We screen 11 crystals of space group R3m for a maximum zone-centre phonon frequency without LO shift of 529 cm⁻¹, within 20 cm⁻¹, calculating one candidate after another with SevenNet-0 in SevenNet.

The candidates, with their known mean atomic mass:

```
candidate   mean atomic mass (u)
ZrHfPb2O6                     78
GaIn6Sb7                     115
GaIn6As7                      92
Co3NiCu                       60
Ga2Sb2As3P                    80
Zn3Cu2O5                      40
Co2CuAg                       72
ScGaO3                        33
In7Sb2P5                      86
In7As6P                       92
GaIn6P7                       70
```

For crystals of space group R3m, earlier results show that a higher mean atomic mass mostly goes with a lower maximum zone-centre phonon frequency without LO shift, and the choice of candidates follows this.

The search begins with GaIn6As7, at 210 cm⁻¹. Too low, so we move to a lower mean atomic mass: Co3NiCu, with 60 u, gives 276 cm⁻¹. To raise the result, ScGaO3 is chosen for its lower mean atomic mass of 33 u. It gives 682 cm⁻¹. A linear estimate from the last two results gives a mean atomic mass of about 43 u. The closest remaining candidate, Zn3Cu2O5 at 40 u, yields 478 cm⁻¹. The search closes without a hit. Its rule and the data so far call for a mean atomic mass in the range 33 u to 40 u to reach 529 cm⁻¹. No untried candidate lies in that range. The best result, from four runs, was 478 cm⁻¹ for Zn3Cu2O5.